Biaxial strain in the (111) plane and the mean nearest-neighbour distance of CoSi (CsCl type)

This section determines the biaxial strain in the (111) plane at which the mean nearest-neighbour distance of CoSi (CsCl type) reaches 2.339 Å, within 0.004 Å. The question is answered by calculations with PBE in the unnamed plane-wave code. Results can be obtained at 0, +1.2, +2.4 and +3.6 %, and at no other settings.

The first run, at +1.2 %, gives 2.385 Å.
This value is too high, and a single run does not indicate in which direction to proceed. A second run is therefore made at 0 %, giving 2.413 Å.
The last two runs, joined by a straight line, indicate the target at roughly +3.2 %. The closest setting that can be used is +3.6 %, where the result is 2.338 Å.
This value lies within the tolerance, and the search concludes.

For reference, the runs are tabulated below in the order of their execution.

```
strain (%),mean nearest-neighbour distance (Å)
1.2,2.385
0,2.413
3.6,2.338
```